The biaxial strain in the (010) plane at which TiTaAl4 (Amm2) reaches a desired density

To find where the density of TiTaAl4 (Amm2) comes to 5.84 g/cm³, within 0.02 g/cm³, we vary the biaxial strain in the (010) plane and calculate each setting with PET-OMAD-S in UPET. Each candidate setting must come from this list: -2, -1, 0, +1 and +2 %.

We start at +1 % and obtain 5.89 g/cm³. So far the result is too high, and physics points the way: stretching a crystal usually lowers its density. The search therefore tries +2 % and obtains 5.81 g/cm³. Between +1 % and +2 %, which are adjacent settings, the result passes through 5.84 g/cm³ somewhere, but neither setting lands close enough. +2 % gets nearest, at 5.81 g/cm³. A straight-line estimate places the crossing at about +1.6 %.